Looking among 13 crystals of space group I4/mmm that contain nitrogen for a Young's modulus of 396 GPa within 9 GPa. Young's modulus is calculated for one candidate at a time, with PET-MAD-S 1.6 in UPET.

Formation energy for each candidate, from earlier calculations:

```
candidate	formation energy (eV/atom)
Sc2AlN3	-1.8650
Hf4CN2	-1.4924
Ta4CN2	-0.9187
Sc2InN3	-1.4441
Sc2BN3	-0.9776
Ta2W3CN4	-0.3764
YSc2N3	-2.0839
Sc2GaN3	-1.5064
TiTa2N3	-1.3626
Ti2MoCN2	-1.2651
KLi2BN2	-0.9038
Ti2NbCN2	-1.5116
Hf4RuN5	-1.4692
```

For crystals of space group I4/mmm that contain nitrogen, earlier results link a higher formation energy mostly to a lower Young's modulus, which guides the next choice.

The first candidate, Hf4CN2, gives 352 GPa.

The value lies below the target, and a candidate with a lower formation energy is taken: Sc2AlN3 (−1.8650 eV/atom), which gives 407 GPa.

This is too high, so a crystal with a higher formation energy is taken next: Ti2NbCN2, whose formation energy is −1.5116 eV/atom. It gives 400 GPa.

This crystal lies within tolerance of the target, and the search is complete.